At which biaxial strain in the (0001) plane does the density of ZnS (P6_3mc) reach 4.002 g/cm³, within 0.010 g/cm³? I answer this with PBE calculations in VASP. The workflow only runs at a fixed set of settings, so I can choose among -4.5, -3, -1.5 and 0 % and no other values.

At −4.5 %, the first calculation yields 4.274 g/cm³. At this point the result was too high. It is known that stretching a crystal usually lowers its density, so the next run used −1.5 % and gave 4.093 g/cm³. From the last two runs, a linear estimate gives roughly 0.0 %. I use 0 %, as close as the settings allow, and get 4.006 g/cm³. This result is close enough to the target of 4.002 g/cm³, and I end the search after three runs.